**Candidates among films that contain indium for a required surface energy**

Which of 12 films that contain indium has a surface energy of 0.48 J/m², within 0.01 J/m²? The surface energy is calculated with PET-OMat-S in UPET 0.3.1, one candidate at a time.

The table below lists the candidates together with their mean nearest-neighbour distance, as obtained in earlier calculations.

| candidate | crystal structure | film | mean nearest-neighbour distance (Å) |
|---|---|---|---|
| In5As2P3(11-20) | R3m | 6.3 Å | 2.585 |
| Al2InSb3(100) | Imm2 | 4.4 Å | 2.682 |
| In2Ni3Bi2(001) | C2/m | 15.4 Å | 2.632 |
| Al2In2BP5(010) | Cm | 5.8 Å | 2.231 |
| Al5InN6(010) | C2/m | 4.4 Å | 2.023 |
| In2AsP(11-20) | R3m | 8.6 Å | 2.585 |
| InP(10-10) | NiAs type | 10.1 Å | 2.757 |
| Ba4In2Te2S5(100) | P4/mbm | 12.7 Å | 2.765 |
| Ga2In2AsN3(11-20) | R3m | 8.9 Å | 2.050 |
| GaIn2P3(100) | I-4m2 | 6.1 Å | 2.478 |
| GaIn2SbAs2(11-20) | P3m1 | 8.6 Å | 2.619 |
| GaIn4Sb3As2(11-20) | R3m | 4.5 Å | 2.662 |

For films that contain indium, a lower surface energy has mostly been found together with a larger mean nearest-neighbour distance in earlier results, and candidates are chosen on this basis.

The search is begun with GaIn2P3(100), for which 0.65 J/m² is obtained. Since the result is too high, a larger mean nearest-neighbour distance is required. The candidate In2AsP(11-20) (2.585 Å) gives 0.49 J/m². The crystal looked for is thus identified, its result matching the target of 0.48 J/m².